### Searching among films that contain antimony for a target ionisation energy

The task is to find, among 10 films that contain antimony, a crystal whose ionisation energy is 4.858 eV, within 0.030 eV. Each candidate is calculated in turn with LDA as implemented in the unnamed plane-wave code.

The table below lists the mean nearest-neighbour distance of the candidates, as obtained in earlier calculations.

| candidate | crystal structure | film | mean nearest-neighbour distance (Å) |
|---|---|---|---|
| GaInSbAs(11-20) | R3m | 8.5 Å | 2.538 |
| In3Sb2As(110) | – | 14 Å, As at the surface | 2.710 |
| Ga2SbAs(110) | – | 9 Å, As at the surface | 2.495 |
| Al2InBSb4(11-20) | R3m | 4.2 Å | 2.456 |
| Ga2SbP(110) | – | 9 Å, P at the surface | 2.428 |
| InSb(110) | zinc blende | 4.6 Å | 2.752 |
| K3Sb(110) | Fm-3m | 17.4 Å | 3.434 |
| GaSb(11-20) | wurtzite | 10.7 Å | 2.599 |
| Li3Sb(11-20) | P6_3/mmc | 9.1 Å | 2.617 |
| In3Sb2P(110) | – | 14 Å, P at the surface | 2.669 |

In films that contain antimony, as earlier results show, those with a larger mean nearest-neighbour distance mostly have a lower ionisation energy. The search is directed accordingly. The search begins with Al2InBSb4(11-20). Its ionisation energy is 5.238 eV. This is too high, so a crystal with a larger mean nearest-neighbour distance comes next: GaSb(11-20), whose mean nearest-neighbour distance is 2.599 Å. It gives 4.873 eV. The search thus ends with this crystal, which meets the target within the tolerance.